### Screening of elemental crystals for elastic constant C44

Among 9 elemental crystals, a crystal with an elastic constant C44 of 21 GPa within 3 GPa is sought. The elastic constant C44 is obtained for one candidate after another from PET-MAD-S 1.6 calculations in UPET. The table below lists the mean nearest-neighbour distance of each candidate, as known from earlier calculations.

| candidate | structure | mean nearest-neighbour distance (Å) |
|---|---|---|
| Mg | hcp | 3.17 |
| Rb | bcc | 4.96 |
| Pd | bcc | 2.69 |
| Pd | hcp | 2.75 |
| Cr | bcc | 2.46 |
| Zr | bcc | 3.11 |
| Cu | fcc | 2.53 |
| Ag | bcc | 2.84 |
| Se | Pm-3m | 2.82 |

Among elemental crystals, a larger mean nearest-neighbour distance has in earlier results mostly gone with a lower elastic constant C44. The choice of candidates is guided accordingly.

The initial candidate is Ag, which gives 55 GPa. To lower the result, the next crystal has a larger mean nearest-neighbour distance: Mg, at 3.17 Å. Its calculation gives 21 GPa. The crystal sought has thus been found after two runs.